Which of the crystals that contain silver has the wanted Fermi velocity: work so far

This search covers 14 crystals that contain silver. The aim is a Fermi velocity of 3.28 ×10⁵ m/s, with a tolerance of 0.40 ×10⁵ m/s, and the Fermi velocity is computed with PW91 in VASP 6.6.1 for one candidate at a time.

Previous calculations supply the volume per atom of each candidate. They are summarised in the following table.

```
candidate  structure  volume per atom (Å³)
AgMo            R-3m                  16.6
Hf2CdAg         P4mm                  20.9
InAg2Sn         Cmmm                  21.9
Ni2AgRh         P3m1                  13.6
AgMo         WC type                  16.6
Li3Ag          Fm-3m                  16.9
LiMg2Ag      Heusler                  18.6
AlAg3          Fm-3m                  17.2
MgAg       CsCl type                  18.5
AgRhRu2         P3m1                  14.8
Li2Ag            R3m                  17.6
Co2AgRh         P3m1                  13.6
NiCuAgSn       F-43m                  15.5
TiAg           P-3m1                  17.6
```

A useful guide comes from earlier results for crystals that contain silver: where the volume per atom is larger, the Fermi velocity is mostly higher as well.

1. We started with AgMo (R-3m), which gives 5.84 ×10⁵ m/s.
2. Since the value is too high, we picked AgRhRu2, which has a smaller volume per atom of 14.8 Å³. The result is 3.48 ×10⁵ m/s.

This is within the tolerance, so this crystal is the one sought.